### The pressure at which Al4GeC2 (R3m) reaches the target volume per atom

For Al4GeC2 (R3m), the volume per atom is to be brought to 12.42 Å³, within 0.09 Å³, by varying the pressure. Calculations with LDA in VASP 6.6.1 supply the values. The accessible settings are limited to 0, 4, 8, 12 and 16 GPa.

Starting at 0 GPa, the calculation returns 14.09 Å³. It is established that pressure lowers the volume per atom. With the value so far too high, the search continues at 4 GPa. The result is 13.42 Å³. Since the last change fell short of the target, the search goes further, to 8 GPa. It yields 13.01 Å³. A linear estimate from the last two results puts the target near 13.8 GPa. The closest setting available, 12 GPa, gives 12.66 Å³. A straight line through the last two runs reaches the target at about 14.7 GPa. The nearest available setting is 16 GPa, which gives 12.36 Å³. This meets the tolerance. The search is complete.